At which biaxial strain in its plane does the minimum optical phonon frequency of NbS2 (single layer) come to 198.1 cm⁻¹, within 0.9 cm⁻¹? Calculations with PBEsol in GPAW answer this. No values are stored for settings other than 0, +1, +2 and +3 %.

The search opens with a run at 0 %, which gives 215.8 cm⁻¹.

A first run at the edge of the range gave a value that was too high. Because settings remain on one side only, +1 % is tried next. It gives 210.7 cm⁻¹.

The last two runs, joined by a straight line, point to about +3.5 %. The nearest setting available is +3 %, and it gives 197.8 cm⁻¹.

That result is close enough to 198.1 cm⁻¹, and the search stops after three runs.